This search goes through 13 crystals of space group R3 to find one with a Debye temperature of 659.06 K within 20.00 K. Candidates are calculated one by one using PET-OMat-S in UPET 0.3.1.

Here are the mean nearest-neighbour distances of the candidates, all from earlier calculations.

| candidate | mean nearest-neighbour distance (Å) |
|---|---|
| Ru4Ge3Sn | 2.51 |
| B6PN5 | 1.62 |
| AlGa5N6 | 1.94 |
| MnCoSn2O6 | 2.08 |
| Ta3Co3RuGe | 2.55 |
| ScAlFe2O6 | 1.96 |
| ScAlBi2O6 | 2.04 |
| Hf3Nb3SnSb | 2.80 |
| Fe4Te3S5 | 2.35 |
| Mg2GeSnO6 | 1.98 |
| Co3NiSi3Ge | 2.33 |
| Fe3PdIr3 | 2.61 |
| Nb3V3CoRh | 2.51 |

Within crystals of space group R3, earlier results link the two properties. Crystals with a larger mean nearest-neighbour distance mostly have a lower Debye temperature, and we pick the next candidate with this in mind.

1. The search begins with Fe3PdIr3. Its Debye temperature is 343.97 K.
2. Since the result is too low, the next candidate should have a smaller mean nearest-neighbour distance. We take Co3NiSi3Ge (2.33 Å) and get 523.09 K.
3. A straight line through the last two results puts the target at a mean nearest-neighbour distance of about 2.12 Å. Among the remaining candidates, MnCoSn2O6 comes nearest (2.08 Å), and it gives 493.19 K.
4. The result for MnCoSn2O6 breaks the rule of thumb, a reminder that the mean nearest-neighbour distance is not the only factor. The search continues. We are below the target. The next crystal, AlGa5N6, has a smaller mean nearest-neighbour distance (1.94 Å) and gives 666.09 K.

This is the crystal we were looking for, so the search stops here.